Finding the biaxial strain in the (11-20) plane that gives MnAlFe2 (Heusler) its wanted in-plane stress

Calculations with SevenNet-l3i5+D3(BJ) in SevenNet 0.13.0 tell us at which biaxial strain in the (11-20) plane the in-plane stress of MnAlFe2 (Heusler) equals 3.580 GPa within 0.700 GPa. Only the settings -2, -1, +1 and +2 % are available for a run, and the search stays within them.

We start at −1 % and obtain −3.944 GPa. At this point the value is too low. The next run uses +1 %, because more stretching needs more tensile stress, and it gives 3.435 GPa. The result falls within the tolerance, which completes the search.